The mean nearest-neighbour distance of CuBSe2 (I-42d) is to be brought to 2.144 Å, within 0.001 Å, by adjusting the biaxial strain in the (001) plane. Each setting is calculated with SOGGA11 using VASP. Calculations are available only at the following settings: -4.5, -3, -1.5 and 0 %.

The search begins at 0 %, which gives 2.152 Å.
The next run uses -1.5 % and gives 2.144 Å. This choice follows from the value so far being too high, since stretching a crystal usually moves its atoms apart.
This is within the tolerance, and the search ends after two runs.